## Finding the pressure at which NaMo6Se8 (R-3) reaches a target volume per atom

We want a volume per atom of 18.685 Å³ for NaMo6Se8 (R-3), within 0.100 Å³. The setting to change is the pressure. All runs are r2SCAN+rVV10 calculations in VASP 6.6.1. Only a fixed set of settings can be used. These are 0, 2, 4 and 8 GPa.

We start at 0 GPa. The result is 20.854 Å³. With the value too high, and knowing that pressure lowers the volume per atom, we choose 4 GPa. This run gives 19.559 Å³. The linear estimate from the last two runs is about 6.7 GPa. The closest setting we can use is 8 GPa. There the result is 18.675 Å³. The result lies within the tolerance of the target value. We stop.